Which of the crystals that contain molybdenum has the wanted elastic constant C12

Among 9 crystals that contain molybdenum, we look for an elastic constant C12 of 40.8 GPa, within 3.0 GPa. Calculations with optB88-vdW in CP2K 2026.2 handle one candidate at a time. Earlier calculations already give the mean nearest-neighbour distance of each candidate. The table below lists them.

```json
[
  {"candidate": "WMo3Te8", "structure": "P-6m2", "mean nearest-neighbour distance (Å)": 2.7671},
  {"candidate": "WMoSe2S2", "structure": "P3m1", "mean nearest-neighbour distance (Å)": 2.4716},
  {"candidate": "MoTeS", "structure": "P6_3mc", "mean nearest-neighbour distance (Å)": 2.5520},
  {"candidate": "Mo2SeS3", "structure": "P3m1", "mean nearest-neighbour distance (Å)": 2.4468},
  {"candidate": "MoSe2", "structure": "P6_3/mmc", "mean nearest-neighbour distance (Å)": 2.5679},
  {"candidate": "MoP", "structure": "WC type", "mean nearest-neighbour distance (Å)": 2.4713},
  {"candidate": "NbMoN2", "structure": "P-6m2", "mean nearest-neighbour distance (Å)": 2.2136},
  {"candidate": "NbWMo2S8", "structure": "P-6m2", "mean nearest-neighbour distance (Å)": 2.4386},
  {"candidate": "MoTeSe", "structure": "P6_3mc", "mean nearest-neighbour distance (Å)": 2.6475}
]
```

In earlier results for crystals that contain molybdenum, those with a larger mean nearest-neighbour distance mostly had a lower elastic constant C12. This rule shapes which candidate comes next.

The first calculation is for MoTeSe. It yields 37.6 GPa. This is below the target. A candidate with a smaller mean nearest-neighbour distance should help, and MoSe2 has one, at 2.5679 Å. Its result is 42.4 GPa. This crystal matches 40.8 GPa closely enough. The search is over.